**Search for the shear strain between [110] and [001] that gives KNbO3 (P4mm) a target minimum direct gap**

At which shear strain between [110] and [001] does KNbO3 (P4mm) have a minimum direct gap of 5.43 eV? A deviation of up to 0.02 eV is accepted. The search uses r2SCAN0 calculations run in VASP. The calculations used structures relaxed earlier with HSE06. Calculations can be performed at 0, +1.8, +3.6 and +5.4 % and at no other setting.

A first run at 0 % gives 4.98 eV. Step one took the extreme setting. The value came out too low. This leaves settings on a single side. +1.8 % is chosen next. The result is 5.43 eV. The condition is fulfilled. No further runs are needed.